Search among films that contain potassium for a wanted ionisation energy

Among 9 films that contain potassium, one with an ionisation energy of 3.263 eV to within 0.060 eV was sought. Candidates were calculated one at a time with PBEsol in VASP.

From earlier calculations, the band gap is already known for every candidate. These values are collected below.

| candidate | crystal structure | film | band gap (eV) |
|---|---|---|---|
| KCu3S2(100) | C2/m | 19.8 Å | 0.3 |
| K2HfSb2S6(10-10) | P-3 | 17.6 Å | 1.6 |
| KHgSe(001) | – | 7 Å, K at the surface | 0.9 |
| KHS(110) | Pmc2_1 | 4.1 Å | 3.0 |
| KBrO3(11-20) | R3m | 11.9 Å | 3.9 |
| KSr2AsI2(11-20) | P-6m2 | 6.7 Å | 0.2 |
| RbK2In3Te6(101) | – | 8 Å, K at the surface | 1.4 |
| KCdSb(100) | P4/nmm | 14.4 Å | 0.4 |
| K2BiSbTe4(010) | C2/m | 11.2 Å | 0.9 |

In earlier results for films that contain potassium, a larger band gap usually came with a higher ionisation energy. Candidates were selected with this in mind.

First in line is KHgSe(001), yielding 3.339 eV. Too high. A crystal with a smaller band gap is chosen, KCdSb(100) (0.4 eV), and gives 3.246 eV. The search stops with KCdSb(100), which gives 3.246 eV and so meets the target.